We ask at which share of Te replaced by S the volume per atom of Zn2TeSe (P2) reaches 22.703 Å³, within 0.200 Å³, and answer with PBEsol calculations in VASP 6.6.1. Runs are available at 0, 33.3, 66.7 and 100 % and at no other setting, so the answer must be one of these.

A first calculation at 66.7 % gives 20.002 Å³. We fall short of the target, but one point does not tell us which way to move. A second run at 0 % gives 22.616 Å³. With this value inside the tolerance, the search is complete after two runs.